Tuning the lattice parameter a of Mg2SiGeN4 (Pc) by varying the pressure

At which pressure does the lattice parameter a of Mg2SiGeN4 (Pc) reach 5.0418 Å, within 0.0050 Å? Answered by PBEsol calculations in VASP 6.6.1. Choice of setting is restricted to 0, 2.5, 5 and 10 GPa.

First run at 5 GPa: 5.0318 Å.

Because pressure usually shortens the lattice parameters and the current value is too low, 0 GPa is tried next. It gives 5.0855 Å.

Between 0 GPa and 5 GPa the target is crossed. Next 2.5 GPa, giving 5.0580 Å.

2.5 GPa and 5 GPa are neighbouring settings, and the target of 5.0418 Å falls between their results, yet neither result is within tolerance. The search ends without a match. The closest result is 5.0318 Å, for 5 GPa. Linear interpolation puts the target at about 4.0 GPa.